We screened 12 gallium-doped crystals for a substitution energy of 5.8 eV, within 0.2 eV, by calculating one candidate at a time with PBEsol in VASP.

The distance to the site's neighbours of each candidate, known from earlier calculations, is listed below.

| candidate | crystal structure | defect | mean distance to neighbours (Å) |
|---|---|---|---|
| TaNbAl6 | C2/m | Ga-doped, cell of 24 atoms | 2.813 |
| CdSnO3 | R32 | Ga-doped, cell of 30 atoms | 2.095 |
| GeSn3O8 | P2 | Ga-doped, cell of 24 atoms | 2.012 |
| Zn5Te4S | R3m | Ga-doped, cell of 40 atoms | 2.639 |
| CaAl9CoAu | P-6m2 | Ga-doped, cell of 24 atoms | 2.802 |
| SiGeO4 | I4_1md | Ga-doped, cell of 36 atoms | 1.929 |
| Co2NiS4 | spinel | Ga-doped, cell of 28 atoms | 2.281 |
| SiO2 | P1 | Ga-doped, cell of 24 atoms | 1.818 |
| BeO | P4_2/mnm | Ga-doped, cell of 32 atoms | 1.969 |
| Mg | fcc | Ga-doped, cell of 27 atoms | 3.113 |
| Si2GeN4 | Cc | Ga-doped, cell of 28 atoms | 1.889 |
| Si7Sn | I-42m | Ga-doped, cell of 32 atoms | 2.407 |

The selection relied on a trend observed earlier for gallium-doped crystals: where the distance to the site's neighbours was larger, the substitution energy was mostly lower.

1. The search started with Ga-doped GeSn3O8 and obtained 1.6 eV.
2. The value lay below the target, and the search moved to a smaller distance to the site's neighbours. The candidate Ga-doped SiO2, with a distance to the site's neighbours of 1.818 Å, gave 5.8 eV.

This value fell within the tolerance, so the crystal was accepted and the search was concluded.